Search among crystals that contain nitrogen by band gap

Which of 14 crystals that contain nitrogen has a band gap of 5.300 eV, within 0.200 eV? The band gap is calculated for one candidate at a time with PBE0 in VASP 6.6.1. With PBEsol, the crystal structures had been relaxed prior to the calculations reported here. The following table lists the known mean atomic mass of every candidate.

| candidate | mean atomic mass (u) |
|---|---|
| GaBPN (P3m1) | 31 |
| Ca3BiN (Pm-3m) | 69 |
| BaC2S2N2 (C2/c) | 36 |
| TaNb3N4 (Pmm2) | 64 |
| Mg4Si2GeSnN8 (P1) | 29 |
| Y2AlGa3N6 (P3m1) | 42 |
| Li4Zn4PN3 (P-43m) | 30 |
| AlBPN (P3m1) | 21 |
| YSc4AlInN7 (Cm) | 36 |
| NaSeCN (R3m) | 32 |
| InBPN (P3m1) | 43 |
| GaAl3N4 (P3m1) | 26 |
| SiGe3Sn2N8 (Pm) | 43 |
| GaInN2 (P3m1) | 53 |

Among crystals that contain nitrogen, a higher mean atomic mass has mostly gone with a smaller band gap in earlier results, and the search uses this as a guide.

Starting with Y2AlGa3N6, the calculation gives 2.939 eV. With the value below the target, GaAl3N4 is tried next for its lower mean atomic mass of 26 u. The result is 5.431 eV. This is the crystal that was looked for, and the search ends here.